We look for the share of Se replaced by S at which the mean nearest-neighbour distance of SiSe2 (Ibam) reaches 2.21 Å within 0.01 Å, and answer this with PET-MAD-S 1.6+D3(BJ) calculations in UPET. Calculations are possible at 0, 25, 50, 75 and 100 % and at no intermediate or further settings.

A first calculation at 50 % gives 2.18 Å.

To find the direction from a value that is too low, we add a run at 25 %, which yields 2.21 Å.

With this value inside the tolerance, no further run is needed.